The task is to find, among 11 films with (001) faces, a crystal whose electron affinity is 3.50 eV within 0.10 eV. Each candidate is computed in turn with PBE in GPAW 26.7.0. Before starting, we collect the band gap of each candidate from earlier calculations in a table.

| candidate | crystal structure | film | band gap (eV) |
|---|---|---|---|
| Ge(001) | P4_32_12 | 5.4 Å, H-capped | 1.777 |
| Ta3N5(001) | Cmcm | 15.5 Å | 1.235 |
| InAs(001) | Pa-3 | 11.3 Å | 0.340 |
| KNaH2(001) | – | 11 Å, Na at the surface | 2.879 |
| ZnSnO3(001) | C2/m | 15.3 Å | 1.635 |
| Na3AsS4(001) | P-42_1c | 10.8 Å | 1.819 |
| HfO2(001) | – | 8 Å, Hf at the surface | 3.181 |
| NaMnF4(001) | P2_1/c | 11.2 Å | 1.530 |
| SiGeSn2(001) | C2/m | 15.0 Å, H-capped | 0.238 |
| WSBr(001) | F-43m | 5.0 Å | 0.253 |
| Na4SnS4(001) | P-42_1c | 7.0 Å | 2.072 |

Since earlier results for films with (001) faces show that a larger band gap mostly comes with a smaller electron affinity, the band gap serves as a guide. For SiGeSn2(001), the first candidate, the result is 4.20 eV. Too high, then. Next is Ta3N5(001), whose band gap of 1.235 eV is larger, and it yields 3.56 eV. With this crystal the search ends after two runs.